At which number of layers does the ionisation energy of HfSe2 (P6_3/mmc) reach 6.53 eV, to within 0.03 eV? Calculations with LDA in SIESTA are used to find out. All structures had first been relaxed with PBE+D3(BJ), and the calculations were then done on them. Runs are possible at 1, 2, 3 and 4 layers and at no other settings.

A first calculation at 3 layers yields 6.05 eV. The result falls short of the target, but it does not tell us which way to go. A second run at 1 layer gives 6.52 eV. Since this is close enough to 6.53 eV, the search ends at this point.